Ta2C (CdI2 type): biaxial strain in the (0001) plane needed for a given minimum optical phonon frequency

Goal: find the biaxial strain in the (0001) plane at which the minimum optical phonon frequency of Ta2C (CdI2 type) reaches 112.7 cm⁻¹, within 0.7 cm⁻¹. Calculated with PET-MAD-S 1.6 in UPET 0.3.1. We can compute at -3.6, -2.4, -1.2 and 0 % and at no other settings.

Started at 0 %. Result: 109.4 cm⁻¹. The first run used the setting at one end of the range. Its value was too low. Only settings on one side are left, so -2.4 % is next. It gives 117.9 cm⁻¹. A line through the last two points hits the target near -0.9 %. Closest option is -1.2 %. Got 113.2 cm⁻¹. The result is within the tolerance. The search is finished after three runs.